## Candidates from crystals with the wurtzite structure with a required band gap

This search goes through 8 crystals with the wurtzite structure to find one with a band gap of 4.62 eV within 0.20 eV. The calculations use rSCAN in Quantum ESPRESSO, one crystal at a time. These calculations start from structures that had previously been relaxed with PBEsol.

To guide the choice, the table below gives the known mean atomic mass of every candidate.

```
candidate,mean atomic mass (u)
AuH,98.99
AlN,20.49
SiC,20.05
CdS,72.23
CuH,32.28
AgH,54.44
ZnS,48.72
BN,12.41
```

For crystals with the wurtzite structure, previous results indicate that the band gap is mostly smaller where the mean atomic mass is higher. This trend is used to choose candidates. Starting with ZnS, we obtain a band gap of 2.79 eV. Since the value is too low, the next candidate is AlN, with a lower mean atomic mass of 20.49 u. Its result is 4.67 eV. This is the crystal that was looked for, so the search ends here.